# Adjustment of strain along [0001] under uniaxial stress to reach a set minimum direct gap for CdSnPb2Se4 (R3m)

Calculations with r2SCAN in the unnamed code were used to find at which strain along [0001] under uniaxial stress the minimum direct gap of CdSnPb2Se4 (R3m) came to 0.49 eV, within 0.01 eV. Only the settings -1.6, -0.8, 0, +0.8 and +1.6 % were open to calculation.

Starting at 0 %, the calculation returned 0.55 eV. With the result too high and no direction yet known, the next run was placed at +1.6 %. It gave 0.60 eV. A straight line through the last two runs reached the target at about −1.92 %. The nearest available setting, −1.6 %, gave 0.50 eV. With this value inside the tolerance, the search was complete after three runs.

The runs were entered in the following table in the order in which they were performed.

\begin{tabular}{lr}
\hline
strain (\%) & minimum direct gap (eV) \\
\hline
0 & 0.55 \\
1.6 & 0.60 \\
-1.6 & 0.50 \\
\hline
\end{tabular}